We seek the biaxial strain in the (001) plane for which the volume per atom of TiRh (P4/mmm) equals 14.65 Å³ within 0.02 Å³. The calculations are done with PBEsol using SIESTA. Only the settings -2, -1, 0, +1 and +2 % were available for the runs.

We begin at 0 %. The result is 14.51 Å³.

The value obtained so far is too low. Since stretching a crystal usually gives it more volume, the search moves to +2 %. This run gives 14.64 Å³. The result falls within the tolerance. In total, the search took two runs.